The task is to find, among 12 films with (11-20) faces, a crystal whose electron affinity is 3.40 eV to within 0.06 eV. The electron affinity is computed with SCAN in VASP 6.6.1, one crystal after another. The structures used here were not relaxed with the same method: they had been relaxed with PBEsol beforehand.

The band gap of every candidate is already known from previous calculations. The values are collected here:

| candidate | crystal structure | film | band gap (eV) |
|---|---|---|---|
| Si5Ge(11-20) | P3m1 | 7.7 Å, H-capped | 1.474 |
| MgPbO3(11-20) | R3c | 10.8 Å | 1.095 |
| NaSbTeSe(11-20) | R3m | 6.3 Å | 0.712 |
| Al2SbAs(11-20) | R3m | 10.5 Å | 0.663 |
| CdSiN2(11-20) | R3m | 9.4 Å | 0.572 |
| Na4H2ICl(11-20) | – | 7 Å, I at the surface | 3.882 |
| GeSn2Te2Se(11-20) | P3m1 | 6.4 Å | 0.407 |
| CdTe(11-20) | wurtzite | 13.8 Å | 1.688 |
| GaAlN2(11-20) | P3m1 | 9.4 Å | 2.704 |
| AlIn2AsP2(11-20) | P3m1 | 6.1 Å | 0.756 |
| Al2GaInP4(11-20) | P3m1 | 5.9 Å | 1.390 |
| B2PN(11-20) | P3m1 | 8.6 Å | 1.034 |

In earlier work on films with (11-20) faces, crystals with a larger band gap mostly had a smaller electron affinity. We rely on this trend, within films with (11-20) faces, to pick the next candidate.

We start with Na4H2ICl(11-20) and obtain 1.66 eV.

As the value falls short of the target, the next candidate is chosen with a smaller band gap. This is GaAlN2(11-20) (2.704 eV), which yields 3.36 eV.

This is the crystal that meets the target of 3.40 eV, so the search is complete.